The mean nearest-neighbour distance of Si3GeO8 (Immm) is to be brought to 1.815 Å, within 0.001 Å. The required biaxial strain in the (001) plane is found by runs with PBE, done in CP2K. The runs are limited to 0, +0.75, +1.5 and +2.25 %.

A first run at 0 % gives 1.789 Å.
+1.5 % is chosen next. The reason is that the current value is too low and stretching a crystal usually moves its atoms apart. The run at +1.5 % gives 1.807 Å.
The last two runs are joined by a straight line. It meets the target at about +2.17 %. At +2.25 %, the nearest setting, 1.816 Å is found.
This meets the target: 1.816 Å at +2.25 %. The total is three runs.